# Searching crystals that contain niobium for a given density

The density is to be 5.3 g/cm³, within 0.3 g/cm³, for one of 13 crystals that contain niobium. Candidates are calculated singly with SevenNet-l3i5, using SevenNet. Known values of mean atomic mass for the candidates:

```
candidate             mean atomic mass (u)
TaNbN (P3m1)                         95.95
LaYNb2O8 (C2)                        45.13
HfTi4NbN6 (P3m1)                     45.58
TaNb2Co3SiGe2 (Amm2)                 79.66
NbAl2 (fluorite)                     48.96
TiNb2N3 (P-3m1)                      45.95
TaNb3Se8 (P2/m)                      90.95
ScNbO4 (P2/c)                        33.64
HfNbO4 (R-3m)                        55.90
Ti2NbMoN4 (P3m1)                     42.58
TaNbN2 (Ama2)                        75.47
SrLi2TaNbO7 (Cmmm)                   40.61
HfNbCrN3 (P3m1)                      60.90
```

Earlier results for crystals that contain niobium show that those with a higher mean atomic mass mostly have a higher density. This guides the choice.

First, TaNb3Se8: 6.7 g/cm³. The result is too high, so a crystal with a lower mean atomic mass comes next: TaNb2Co3SiGe2, with a mean atomic mass of 79.66 u. It gives 9.4 g/cm³. The result for TaNb2Co3SiGe2 moved away from the target, against the rule of thumb, so the mean atomic mass is not all that counts. The search continues. Since the value exceeds the target, we choose a lower mean atomic mass: TiNb2N3 (45.95 u), which gives 7.2 g/cm³. Above target, so the next candidate has a lower mean atomic mass. This is ScNbO4, at 33.64 u, giving 4.6 g/cm³. Linearly, the target corresponds to a mean atomic mass of about 36.95 u. Among the remaining crystals, SrLi2TaNbO7, with 40.61 u, is nearest. It gives 5.5 g/cm³. This is the crystal we were looking for, so the search ends here.